At which biaxial strain in the (0001) plane does the minimum direct gap of CdPbSeS (R3m) come to 1.25 eV, within 0.02 eV? We answered this with LDA calculations in GPAW 26.7.0. The structures used here had been relaxed with r2SCAN+rVV10. Only -1.5, 0, +1.5 and +3 % are available as settings for the runs.

The first run, at 0 %, gives 1.14 eV.

Too low. The next run, at −1.5 %, shows which way to go: it gives 1.26 eV. The result is close enough to 1.25 eV, so no further runs were needed.